**Screening films with (100) faces that contain silicon for a target surface energy**

The task here is to pick out, from 9 films with (100) faces that contain silicon, one with a surface energy of 1.285 J/m² to within 0.030 J/m². The surface energy is calculated one crystal after another, using PBE in CP2K. Here is the mean nearest-neighbour distance for each candidate, taken from earlier calculations.

| candidate | crystal structure | film | mean nearest-neighbour distance (Å) |
|---|---|---|---|
| TiIrSi2(100) | Pmn2_1 | 5.9 Å | 2.475 |
| HfSiO(100) | P4/nmm | 8.2 Å | 2.231 |
| CoNiSi2(100) | P2_1 | 4.5 Å | 2.291 |
| Ti2Si3Ge(100) | C2 | 8.5 Å | 2.552 |
| TiPtSi2(100) | Pmn2_1 | 8.1 Å | 2.515 |
| ZrNiSi2(100) | Pmn2_1 | 5.8 Å | 2.451 |
| WSiGe(100) | I4mm | 8.1 Å | 2.599 |
| MoSiGe(100) | Cmmm | 9.3 Å | 2.580 |
| HfTiSi2(100) | Pmn2_1 | 7.4 Å | 2.499 |

For films with (100) faces that contain silicon, previous results show the surface energy is mostly higher where the mean nearest-neighbour distance is larger. We use this to pick the next candidate.

Candidate 1 is ZrNiSi2(100), with a surface energy of 1.435 J/m².

That's too high, so next is a crystal with a smaller mean nearest-neighbour distance: CoNiSi2(100), at 2.291 Å. It gives 1.340 J/m².

The result is above the target, so the next candidate should have a smaller mean nearest-neighbour distance. HfSiO(100) has 2.231 Å and comes out at 1.079 J/m².

Nothing found after three runs. The goal was 1.285 J/m², and the results point to a mean nearest-neighbour distance somewhere between 2.231 Å and 2.291 Å. No candidate left to try sits in that range. The nearest value came from CoNiSi2(100), with 1.340 J/m².